### On the share of S replaced by Se at which BiSCl (Pnma) attains a set mean nearest-neighbour distance

Target: a mean nearest-neighbour distance of 2.792 Å for BiSCl (Pnma), within 0.005 Å, reached by adjusting the share of S replaced by Se. Each run is an r2SCAN+D3(BJ) calculation in VASP. No settings other than 0, 25, 50, 75 and 100 % are available for runs.

The first run is made at 0 %. Result: 2.712 Å. An extreme setting was used first and produced a result below the target. Only one side of the range is left to search. 25 % gave 2.735 Å. The direction was right, the step too short. The next run, at 75 %, gives 2.790 Å. This result lies within the tolerance, so no further runs are needed. Total: three runs.